### PdTe2 (Pa-3): reaching a set lattice parameter a by adjusting pressure

The question for PdTe2 (Pa-3) is at which pressure its lattice parameter a reaches 6.51 Å, within 0.01 Å. I am answering it with PBEsol calculations in Quantum ESPRESSO 7.5. I can only run calculations at the following settings: 0, 1, 2, 3 and 4 GPa.

At 0 GPa I get 6.60 Å. The value so far was too high. Since pressure usually shortens the lattice parameters, I moved to 2 GPa, on the side this points to, and obtained 6.55 Å.

From a straight line through the two most recent points, the target should be near 3.6 GPa. Running at 4 GPa, the closest available setting, gives 6.51 Å. The run at 4 GPa gives 6.51 Å, which meets the target. I needed three runs.